At which biaxial strain in the (001) plane does the density of LuYNi4Si4 (C2/m) reach 7.015 g/cm³, within 0.010 g/cm³? This is determined by calculations with PBEsol in VASP. Runs are possible only at the following settings: -1.5, -0.75, 0, +0.75 and +1.5 %.

The first run is made at -0.75 %. Result: 7.145 g/cm³. Because stretching a crystal usually lowers its density, and the value obtained so far is too high, the search was moved to 0 %. This run gave 7.077 g/cm³. The linear estimate is about +0.68 %. Nearest setting: +0.75 %. Result: 7.011 g/cm³. This is within the tolerance, and the search ends.